This memo tracks a search: for ZnSe (wurtzite), what share of Zn replaced by Hg brings the lattice parameter a to 4.05 Å within 0.02 Å? Each run uses r2SCAN in the unnamed plane-wave code. For this study, runs are limited to 0, 25, 50, 75 and 100 %, with nothing in between.

First up is 100 %, giving 4.38 Å. Too high at the very first setting, which was already at the edge of the range. So the search can only continue on one side, and 75 % is the next stop. It returns 4.26 Å. A straight line through the last two runs reaches the target at about 31 %. The nearest available setting is 25 %, which gives 4.08 Å. The last step went the right way but not far enough, so we go further, to 0 %. It gives 4.00 Å. Between 0 % and 25 % the result crosses 4.05 Å, but there is no setting in between, and neither end is close enough. We report 25 %, which gives 4.08 Å. A linear estimate places the target near 16 %.